Searching crystals that contain aluminium for a target Young's modulus

One at a time, 15 crystals that contain aluminium are calculated with PET-MAD-S 1.6 in UPET 0.3.1 until one shows a Young's modulus of 469.9 GPa, within 10.0 GPa.

The table below summarises the volume per atom of the candidates, known from earlier calculations.

```
candidate    structure  volume per atom (Å³)
AlW6SiC4         P-6m2                12.120
AlIn2B3As6          Cm                19.443
Al4SbAs2P         Pmm2                23.785
AlB2Sb3P6         P31m                20.325
AlInCdTe4          I-4                34.299
AlGa5InSb7         R3m                29.836
Lu2ScAl9         P-3m1                17.980
Al2InBSb4          R3m                27.869
Zr5Al2C3          R-3m                16.570
AlAuPt10As2       Pmmm                15.978
AlGa2AsN2         P3m1                14.141
Al3InSb2P2        Fmm2                25.913
SrAl2Ga2          Imm2                21.421
AlGaIn2Sb4         R3m                32.071
AlWN2         P6_3/mmc                 9.349
```

Among crystals that contain aluminium, a larger volume per atom has mostly gone with a lower Young's modulus in earlier results, and this guides the search.

For Al3InSb2P2, the first candidate, the result is 80.4 GPa.

The value falls short, so the choice falls on a smaller volume per atom: AlWN2 (9.349 Å³) yields 473.7 GPa.

The crystal thus meets the target within the tolerance, and the search ended.